# Screening films that contain rubidium by electron affinity

This page tracks a search among 14 films that contain rubidium. The goal is an electron affinity of 1.68 eV, give or take 0.10 eV. Candidates are calculated one by one with PBE in CP2K. Before these calculations, all structures had been relaxed with PBEsol.

The table below shows the band gap for each candidate. These values come from earlier calculations.

| candidate | crystal structure | film | band gap (eV) |
|---|---|---|---|
| RbAuO2(100) | Cmcm | 4.7 Å | 1.608 |
| RbTlO(100) | P4/nmm | 10.2 Å | 0.639 |
| Rb4HCl3(110) | P4/mmm | 9.7 Å | 3.022 |
| CsRbPt3S4(110) | Fmm2 | 5.5 Å | 0.274 |
| RbLiF2(001) | C2/c | 11.6 Å | 5.210 |
| CsRb2K3Br6(11-20) | – | 7 Å, Rb at the surface | 3.805 |
| RbK5Cl6(010) | C2/m | 20.0 Å | 4.401 |
| CsRbCl2(10-10) | P-3m1 | 16.0 Å | 4.541 |
| RbCl(001) | rock salt | 6.5 Å | 4.788 |
| RbMo3Te3(0001) | P6_3/m | 9.1 Å | 0.195 |
| Rb2CdCl4(100) | I4/mmm | 7.8 Å | 3.224 |
| RbNaLi2O2(100) | Pmn2_1 | 5.2 Å | 1.405 |
| CsRbNiF6(110) | F-43m | 6.1 Å | 1.903 |
| RbYCdAs2(010) | Cmc2_1 | 7.5 Å | 0.459 |

In earlier results for films that contain rubidium, candidates whose band gap is larger mostly have an electron affinity that is smaller. We rely on this when choosing.

The search begins with Rb2CdCl4(100), which gives 2.84 eV. Above target. The next choice is RbCl(001), with a larger band gap of 4.788 eV. Its result is 1.17 eV. Drawing a straight line through the last two results gives a band gap of about 4.310 eV. We pick RbK5Cl6(010), whose band gap of 4.401 eV is closest. It gives 1.43 eV. A linear estimate from the last two points suggests a band gap near 4.029 eV. The closest remaining crystal is CsRb2K3Br6(11-20), at 3.805 eV. The result is 1.77 eV. This crystal meets the target of 1.68 eV within the tolerance. We stop here, after four runs.